Which of 9 crystals that contain germanium has a basal-plane lattice thermal conductivity at 300 K of 19.4 W/(m K), within 3.0 W/(m K)? The basal-plane lattice thermal conductivity at 300 K is calculated for one candidate at a time, with r2SCAN in the unnamed plane-wave code.

The Debye temperature of every candidate is known from earlier calculations. It is listed in the following table.

```
candidate           elastic Debye temperature (K)
Si7Ge5 (P3m1)                              496.39
GeTe (R3m)                                 216.78
ZrHfGe2O8 (I-4)                            571.27
Si5Ge (P3m1)                               580.69
CdGeAs2 (I-42d)                            268.54
ZnGeAs2 (I-42d)                            336.48
ZnCu2GeTe4 (I-42m)                         231.77
SiGe (R-3m)                                474.22
Zn2SiGeAs4 (I-4)                           357.32
```

Earlier results for crystals that contain germanium show that those with a higher Debye temperature mostly have a higher basal-plane lattice thermal conductivity at 300 K. This trend guided the choice of candidates.

The search begins with CdGeAs2, which gives 7.4 W/(m K). The value is too low. The search moves to a higher Debye temperature. ZnGeAs2, with 336.48 K, gives 19.3 W/(m K). This is the crystal that was looked for. No further crystals were checked.